**Search for a given minimum direct gap among films that contain phosphorus**

The aim is to identify, among 9 films that contain phosphorus, a crystal whose minimum direct gap is 0.74 eV within 0.06 eV. Calculations with PBE in GPAW 26.7.0 are performed on one candidate at a time. For each candidate the mean nearest-neighbour distance is known from prior calculations, as set out below.

```json
[
  {"candidate": "BaAl2P2(11-20)", "crystal structure": "P6_3/mmc", "film": "7.9 Å", "mean nearest-neighbour distance (Å)": 2.49},
  {"candidate": "YInP2(11-20)", "crystal structure": "R-3m", "film": "8.0 Å", "mean nearest-neighbour distance (Å)": 2.62},
  {"candidate": "ZnSiAsP(11-20)", "crystal structure": "R3m", "film": "7.8 Å", "mean nearest-neighbour distance (Å)": 2.32},
  {"candidate": "Al3B2P5(100)", "crystal structure": "Imm2", "film": "3.6 Å", "mean nearest-neighbour distance (Å)": 2.06},
  {"candidate": "Na3P(0001)", "crystal structure": "P6_3/mmc", "film": "13.3 Å", "mean nearest-neighbour distance (Å)": 2.90},
  {"candidate": "Al3As2P(11-20)", "crystal structure": "P3m1", "film": "9.9 Å", "mean nearest-neighbour distance (Å)": 2.41},
  {"candidate": "Al4InAs2P3(010)", "crystal structure": "Cm", "film": "4.0 Å", "mean nearest-neighbour distance (Å)": 2.36},
  {"candidate": "AlInAsP(11-20)", "crystal structure": "R3m", "film": "10.3 Å", "mean nearest-neighbour distance (Å)": 2.46},
  {"candidate": "MgSiP2(010)", "crystal structure": "Pna2_1", "film": "4.0 Å", "mean nearest-neighbour distance (Å)": 2.24}
]
```

Prior results for films that contain phosphorus suggest that the minimum direct gap is mostly smaller where the mean nearest-neighbour distance is larger, and the search makes use of this relation. The first candidate is YInP2(11-20), and its minimum direct gap comes out at 0.37 eV. Since the value falls short of the target, the search turns to a crystal with a smaller mean nearest-neighbour distance, namely BaAl2P2(11-20) (2.49 Å). The result is 0.76 eV. The value lies within the tolerance of the target, and the crystal sought has been identified after two runs.